Search among crystals that contain calcium for a target linear thermal expansion coefficient at 300 K

The question is which of 16 crystals that contain calcium has a linear thermal expansion coefficient at 300 K of 12.28 ×10⁻⁶/K, within 0.60 ×10⁻⁶/K. The linear thermal expansion coefficient at 300 K is calculated for one candidate at a time with PET-OMAD-S in UPET 0.3.1.

For reference, Debye temperature is listed below for all candidates, taken from calculations made earlier.

\begin{tabular}{lr}
\hline
candidate & elastic Debye temperature (K) \\
\hline
CaPbS2 (P4/mmm) & 277 \\
CaRh2P2 (I4/mmm) & 450 \\
CsCaH3 (cubic perovskite) & 327 \\
CaSi (Cmcm) & 472 \\
Ca4Se3S (Pm-3m) & 349 \\
SrCa3 (Cu3Au type) & 188 \\
CaMo2PbO8 (I-4) & 321 \\
SrCa (P4/mmm) & 167 \\
CaCrO4 (I4\_1/amd) & 438 \\
CaF2 (fluorite) & 511 \\
CaAuAs (half-Heusler) & 171 \\
SrCaRu4P4 (Cmmm) & 404 \\
CaCd3O4 (Pm-3m) & 404 \\
Ca2PCl (R-3m) & 344 \\
CaMgSi2O6 (R-3) & 773 \\
Ca3MgGe2 (Pn-3m) & 283 \\
\hline
\end{tabular}

The candidates were chosen with the help of a trend seen in earlier results for crystals that contain calcium: where the Debye temperature is higher, the linear thermal expansion coefficient at 300 K is mostly smaller.

1. CsCaH3 is calculated first, and its linear thermal expansion coefficient at 300 K comes out as 18.10 ×10⁻⁶/K.
2. The value lies above the target, and a candidate with a higher Debye temperature is taken: CaF2 (511 K), which gives 19.36 ×10⁻⁶/K.
3. The result for CaF2 moved away from the target, against the rule of thumb, so the Debye temperature is not all that counts. The search is continued. Since the value is too high, a higher Debye temperature is looked for. CaMgSi2O6 (773 K) is chosen and gives 12.27 ×10⁻⁶/K.

The target of 12.28 ×10⁻⁶/K is met within the tolerance, so this crystal is the one that was looked for.